### Shortest interatomic distance of CsPbCl3 (cubic perovskite) as a function of uniaxial strain along z

Target for CsPbCl3 (cubic perovskite): shortest interatomic distance of 2.78 Å, tolerance 0.01 Å. The setting varied is uniaxial strain along z. Calculations use PBE in the unnamed code. The grid of settings is fixed at -3, -2.4, -1.8, -1.2, -0.6 and 0 %, so every run has to use one of these.

First run at -0.6 % gives 2.85 Å. Current result: too high. Because stretching a crystal usually moves its atoms apart, -2.4 % is the setting to try next. The run gives 2.80 Å. Straight-line estimate: -3.12 %. Next run at -3 %, the nearest available, returns 2.78 Å. That meets the target of 2.78 Å within tolerance. Search closed after three runs.